In this example we have 13 crystals of four elements and want to find one whose formation energy is -2.06 eV/atom, within 0.07 eV/atom. The formation energy is calculated for one candidate at a time, using PBEsol in VASP 6.6.1. Before we start, it helps to look at what earlier calculations tell us. The following table gives the volume per atom for each candidate.

| candidate | structure | volume per atom (Å³) |
|---|---|---|
| KIn3Sb2Te2 | P-4m2 | 38.94 |
| ZnGeCS | Pmm2 | 15.41 |
| Al3AuAs2Se2 | P-4m2 | 23.45 |
| Nb2CuBiO6 | Pmm2 | 11.96 |
| CaZr2PbO6 | I-42m | 13.43 |
| SiGe3Sn2N8 | R-3m | 10.85 |
| TaNbH2O6 | R3 | 8.91 |
| GaIn2Cu3O6 | P-3m1 | 12.77 |
| AlGaTlP3 | P3m1 | 22.36 |
| NaLaMg4P4 | P2/m | 21.87 |
| Hf2TiTaN4 | I-4m2 | 10.65 |
| Mg3CdH6F2 | Amm2 | 10.85 |
| Ca2AsH3O6 | P-62m | 10.69 |

Earlier results for crystals of four elements show that those with a larger volume per atom mostly have a higher formation energy as well, and we can use this to guide our choice. Our first choice is GaIn2Cu3O6. Its formation energy turns out to be -1.22 eV/atom. Since the result is too high, the next candidate should have a smaller volume per atom. Hf2TiTaN4, at 10.65 Å³, gives -1.75 eV/atom. Estimate by straight line: volume per atom ≈ 9.41 Å³. Next TaNbH2O6 (8.91 Å³): -2.07 eV/atom. With this result we have found the crystal we were after, and no further calculations are needed. In total, the search for -2.06 eV/atom took three runs.